We want to know at which biaxial strain in the (001) plane the density of Al2Cu (antifluorite) comes to 4.248 g/cm³, allowing 0.007 g/cm³ either way. r2SCAN calculations in VASP 6.6.1 will tell us. The settings you can choose from are -3, -2, -1 and 0 %, and nothing in between can be run.

At -1 %, the first calculation gives 4.192 g/cm³.

So far the value is too low. Since stretching a crystal usually lowers its density, the next run uses -2 %, which gives 4.245 g/cm³. We are within the tolerance now, so the search stops here after two runs.